For Ge (diamond), I searched for the share of Ge replaced by Si that gives a mean nearest-neighbour distance of 2.402 Å, within 0.005 Å. The runs used Tersoff in LAMMPS. The settings available to me are 0, 25, 50, 87.5 and 100 %, and nothing in between.

I started at 25 %. That gives 2.416 Å.
That lies above the target. A second run at 87.5 % was needed to find the direction. It gives 2.359 Å.
A linear estimate through the last two runs points to about 40 %. 50 % is the nearest setting available, and it gives 2.400 Å.
This is close enough to 2.402 Å. The search ends after three runs.